The goal here is to find the strain along [0001] under uniaxial stress at which GeTe (R3m) has a maximum zone-centre phonon frequency without LO shift of 150.6 cm⁻¹, within 0.5 cm⁻¹. We answer this with PET-MAD-S 1.6, using UPET 0.3.1. Calculations are available at -1.2, 0, +1.2 and +2.4 % and at no other settings.

The first run, at 0 %, gives 146.8 cm⁻¹. That is too low. To find out which way to move, a second run at +2.4 % is needed. It gives 153.8 cm⁻¹. The last two runs define a straight line, which crosses the target at about +1.3 %. At +1.2 %, the nearest available setting, the result is 150.5 cm⁻¹. With this result close enough to 150.6 cm⁻¹, the search ends after three runs.